Biaxial strain in the (111) plane as a route to a target volume per atom in In2Au (antifluorite)

The biaxial strain in the (111) plane is varied until the volume per atom of In2Au (antifluorite) comes to 23.68 Å³, within 0.03 Å³. The runs use PET-MAD-S 1.6 in UPET. Only 0, +1, +2 and +3 % are possible as settings for the runs.

At +1 %, the first value is 23.87 Å³. So far the result is too high. It is known that stretching a crystal usually gives it more volume. This points to 0 % as the next setting, which gives 23.68 Å³. This result is close enough to the target, so no further run is needed.